Using the chgnet package with CHGNet 0.3.0+D3(BJ), 11 crystals that contain indium are screened one at a time for a volume per atom of 24.8 Å³, within 0.7 Å³. The mean atomic mass of every candidate is already known and is listed below.

```
candidate    structure  mean atomic mass (u)
Cs2InSbBr6       Fm-3m                  98.2
InS              P-6m2                  73.4
GaIn3N4             Pm                  58.8
Ga3InSb2As2         Pm                  89.7
AlInAs2            R3m                  72.9
Sc3InN4          Pm-3m                  38.2
AlIn3N4            R3m                  53.4
AlGa3In2As6       P31m                  76.3
InSe               R3m                  96.9
In2O3             Pbcn                  55.5
GaInP2             R3m                  61.6
```

As earlier results for crystals that contain indium show, a higher mean atomic mass usually means a larger volume per atom. Candidates are chosen with this in mind. The first candidate is Ga3InSb2As2, and its volume per atom comes out as 26.8 Å³. Next, InS, picked for its lower mean atomic mass of 73.4 u because the last value was too high. It returns 26.1 Å³. On a linear estimate, the target corresponds to a mean atomic mass of about 43.1 u. Running Sc3InN4, the closest remaining candidate at 38.2 u, gives 11.4 Å³. A straight line through the last two results puts the target at a mean atomic mass of about 70.3 u. Of the remaining candidates, AlInAs2 comes nearest (72.9 u), and it gives 25.1 Å³. This is the crystal the search was looking for, so it ends here.